For Zr3HfSe12 (Cm) I look for the strain along [010] under uniaxial stress at which the minimum direct gap comes to 1.63 eV, within 0.03 eV, using HSE06+D3 calculations in VASP 6.6.1. The runs I have available cover -3, -1.5, 0, +1.5 and +3 % and nothing in between.

I begin at +1.5 %, which gives 1.53 eV. This falls short of the target. To see which way the value moves, I add a run at −1.5 % and get 1.21 eV. The linear estimate from the last two runs is about +2.4 %. The nearest setting I can use is +3 %, and there I obtain 1.62 eV. That meets the target 1.63 eV within the tolerance, and I stop.